Searching among crystals of space group P3m1 that contain tin for a chosen density of states near the Fermi level

Which of 12 crystals of space group P3m1 that contain tin has a density of states near the Fermi level of 0.357 states/eV per atom, within 0.010 states/eV per atom? Calculations with PBEsol in the unnamed code, one candidate at a time, can find out.

For every candidate, the mean nearest-neighbour distance is known from previous calculations:

\begin{tabular}{lr}
\hline
candidate & mean nearest-neighbour distance (Å) \\
\hline
ZnCd2SnO4 & 2.1239 \\
CuPdSnSb & 2.6600 \\
AgPdSnSb & 2.7350 \\
AuPdSnSb & 2.7524 \\
Cu2AuSn & 2.5872 \\
NiCuSn & 2.5078 \\
Ge3Sn & 2.5192 \\
NiAuSnSb & 2.6286 \\
Si2GeSn & 2.4567 \\
Ge3Sn2C & 2.2930 \\
MgCd2SnO4 & 2.1228 \\
InAuPd2Sn & 2.6762 \\
\hline
\end{tabular}

For crystals of space group P3m1 that contain tin, earlier calculations suggest that the density of states near the Fermi level is mostly higher when the mean nearest-neighbour distance is larger. The choice of candidates follows that trend.

1. First up is AgPdSnSb, with a result of 0.393 states/eV per atom.
2. Since the value is above the target, InAuPd2Sn follows, its mean nearest-neighbour distance of 2.6762 Å being smaller. It returns 0.389 states/eV per atom.
3. Above the target, then. Next in line is NiAuSnSb, chosen for its smaller mean nearest-neighbour distance of 2.6286 Å, and it gives 0.427 states/eV per atom.
4. Against expectation, NiAuSnSb lands further from the target. Clearly mean nearest-neighbour distance alone does not decide the outcome, and the search continues. Since the value is above the target, Ge3Sn follows, its mean nearest-neighbour distance of 2.5192 Å being smaller. It returns 0.090 states/eV per atom.
5. Joining the last two results with a straight line points to a mean nearest-neighbour distance of roughly 2.6059 Å. That makes Cu2AuSn, with 2.5872 Å, the next choice. It returns 0.350 states/eV per atom.

This crystal fits, and the search ends here.